**Worked example: searching crystals of space group I4mm that contain nitrogen for a given elastic constant C13**

Using SevenNet 0.13.0 and SevenNet-0, the elastic constant C13 of 11 crystals of space group I4mm that contain nitrogen is calculated candidate by candidate until one reaches 137.1 GPa within 3.0 GPa.

Earlier calculations give the following values of formation energy for the candidates.

```
candidate,formation energy (eV/atom)
ZrNbCrN3,-0.991
AlGaInN3,-0.276
HfTa2Nb2N5,-1.210
Zr2HfCN2,-1.502
ZrHfTiN3,-1.755
ZrHf2CN2,-1.536
ZrTiVN3,-1.419
YScInN3,-1.123
ZrTiCrN3,-1.247
ZrTiMoN3,-1.171
HfTi2N2O,-1.989
```

Among crystals of space group I4mm that contain nitrogen, earlier results show that the elastic constant C13 is mostly lower where the formation energy is higher. This rule guides the search.

1. The first candidate is YScInN3, whose elastic constant C13 comes out as 111.4 GPa.
2. To bring the value up, the next candidate has a lower formation energy: ZrTiVN3 (-1.419 eV/atom). It returns 135.9 GPa.

Here we have found the crystal in question, and no further run is needed.